The question was at which pressure the volume per atom of AlGaInP3 (Cm) reached 22.25 Å³, within 0.05 Å³. We answered it with PBE calculations in VASP. The available settings were 0, 1, 2 and 4 GPa. No others could be used.

At 0 GPa, the first run gave 22.54 Å³. We had a value that was too high. The physics was clear: pressure lowers the volume per atom. So 2 GPa came next. Its result was 21.96 Å³.

We drew a straight line through the last two results. It hit the target near 1.0 GPa. We ran the closest setting, 1 GPa, and got 22.24 Å³. The target was 22.25 Å³, and this result fell within the tolerance. The search ended.